Which biaxial strain in the (001) plane puts the in-plane stress of SiGe3O8 (Immm) at -12.132 GPa, allowing 2.000 GPa either way? Runs with PBEsol in VASP provide the answer. The calculations could be run only at -3, -1.5, +1.5 and +3 %.

At +3 %, the first calculation yields 18.121 GPa. The value stands too high at this point. Because more stretching needs more tensile stress, the right move is clear. The search goes to -1.5 %. There it finds -11.425 GPa. That counts as a match for -12.132 GPa. The search stops after two runs.